At what pressure does the lattice parameter c of CdS (wurtzite) come to 6.6598 Å, within 0.0080 Å? To answer this, we carried out PBEsol calculations with VASP 6.6.1. The setting can take only the values 0, 2, 4 and 6 GPa, and no other values were available for the calculations.

At 4 GPa, the first calculation yields 6.6007 Å.

Our value is too low. We know that pressure usually shortens the lattice parameters, so the next setting to try is 2 GPa, and it yields 6.6561 Å. That result lies within the tolerance, so the search stops after two runs.